### Choosing the strain along [1-100] under uniaxial stress that gives GaIn3Te2Se2 (P3m1) a target volume per atom

For GaIn3Te2Se2 (P3m1), we look for the strain along [1-100] under uniaxial stress at which the volume per atom comes to 30.660 Å³, allowing a deviation of 0.030 Å³. Each run uses PBE+D3(BJ) in the unnamed plane-wave code. Calculations are available only at the following settings: -4.5, -3, -1.5 and 0 %.

To start, we try 0 %, which gives 30.897 Å³. Physics tells us that stretching a crystal usually gives it more volume. With the current value too high, the search moves to -3 %, which gives 30.450 Å³.

Drawing a straight line through the last two points gives an estimate of about -1.6 %. We run the nearest setting, -1.5 %, and get 30.676 Å³. That value lies close enough to the target of 30.660 Å³, and the search stops after three runs.